One of 10 crystals of space group P4/mmm with a maximum zone-centre phonon frequency without LO shift of 500 cm⁻¹, within a tolerance of 10 cm⁻¹, is sought. The candidates are calculated in turn with PBEsol, using the unnamed code.

The table below lists the known mean atomic mass of each candidate.

| candidate | mean atomic mass (u) |
|---|---|
| Al2NiRu | 53 |
| MgZr2P3Cl | 48 |
| Sc2AlGa | 47 |
| TaNbW2 | 160 |
| LiInO | 46 |
| Ba2GaSbO6 | 56 |
| TaMoCN | 76 |
| HfRu2Ge | 113 |
| NiPd | 83 |
| SrAl2Ag | 62 |

In earlier results for crystals of space group P4/mmm, the maximum zone-centre phonon frequency without LO shift mostly falls as the mean atomic mass rises, a higher mean atomic mass going with a lower maximum zone-centre phonon frequency without LO shift. This trend guides the selection.

The calculation is first performed for Ba2GaSbO6, yielding a maximum zone-centre phonon frequency without LO shift of 648 cm⁻¹. A crystal with a higher mean atomic mass is needed because the last value is too high. The choice falls on HfRu2Ge (mean atomic mass 113 u), which gives 237 cm⁻¹. If the last two results are joined by a straight line, the target corresponds to a mean atomic mass of about 77 u. Among the remaining crystals, TaMoCN, at 76 u, lies nearest. It yields 504 cm⁻¹. The result lies within the tolerance of the target, so this is the crystal that was looked for, and the search is concluded after three runs.